The target for KYGa2Sb2 (Pmm2) is a volume per atom of 26.8 Å³, within 0.2 Å³. The setting to find is the pressure, and PBE calculations in VASP are used for it. Calculations can be done at 0, 1.5, 3 and 4.5 GPa and at no other setting.

We start at 0 GPa and get 29.6 Å³. The value so far is too high. Since pressure lowers the volume per atom, the next setting to try is 1.5 GPa. It gives 28.0 Å³.

The last two runs, joined by a straight line, point to about 2.6 GPa. So the next run is at 3 GPa, the nearest setting available, and it gives 26.8 Å³. That is within the tolerance, so the search stops here.